The density of Ni3Ge (Cu3Au type) should come to 9.03 g/cm³, within 0.01 g/cm³. I search over the share of Ge replaced by Zn, with MACE-MPA-0 in MACE. I have no settings other than 0, 25, 50, 75 and 100 % to work with.

I start at 100 %. It gives 8.74 g/cm³.

I started at one end of the available settings and the value was too low. Every remaining setting lies on one side. With 75 % the value is 8.83 g/cm³.

Drawing a straight line through the last two results, I expect the target at about 19 %. At 25 %, the nearest setting, the result is 8.99 g/cm³.

Right way, too small a step. I try 0 %, which gives 9.03 g/cm³.

That meets the target of 9.03 g/cm³, and I end the search.